Among 11 crystals of three elements, a crystal with a shear modulus of 27.2 GPa, within 3.0 GPa, is sought. Each shear modulus comes from a GFN1-xTB calculation in tblite 0.8.0, done one candidate after another.

The table below lists the volume per atom of each candidate, taken from earlier calculations.

```
candidate  structure  volume per atom (Å³)
Ga4SbAs3      P6_3mc                 25.26
Si4GeSn         Pmma                 23.81
AlGa4As5          Cm                 23.59
Ti5MoC6         C2/m                  9.84
LiHgC12       P6/mmm                 12.41
TaSi5C6         P3m1                 11.71
B3PN2            R32                 11.98
TiMoS4            Pm                 17.42
Al6AsP5         P3m1                 21.45
V4CN3           Pmmm                  8.42
IrRu3O8         C2/m                 10.79
```

The choice is guided by earlier results for crystals of three elements: those with a larger volume per atom mostly have a lower shear modulus.

1. First, Si4GeSn is calculated, giving 32.7 GPa.
2. Since the result is too high, Ga4SbAs3 is chosen for its larger volume per atom (25.26 Å³). It gives 27.2 GPa.

This is within the tolerance of the target, so this crystal is the one sought.